# Exercise: screening crystals of space group R3m that contain chlorine for a target band gap

Exercise: search 9 crystals of space group R3m that contain chlorine for a band gap of 1.141 eV. The tolerance is 0.040 eV. We calculate one candidate at a time with rev-vdW-DF2 in VASP. The table lists the formation energy of each candidate. These values come from earlier calculations.

```
candidate,formation energy (eV/atom)
BaSnPCl,-1.24
LaAgNCl,-1.08
AlInAsCl,-0.45
CuBiNCl,0.11
AgPNCl,0.25
AgSbNCl,0.09
AgBiNCl,0.08
GaInAsCl,-0.39
AuBiNCl,0.36
```

Earlier results for crystals of space group R3m that contain chlorine show a trend. Those with a higher formation energy mostly have a smaller band gap. We use this to guide the choice.

1. First we take AgBiNCl. Its band gap is 0.739 eV.
2. Too low. Next comes AlInAsCl, with a lower formation energy of -0.45 eV/atom. It yields 1.160 eV.

That is close enough to 1.141 eV. This crystal is our answer.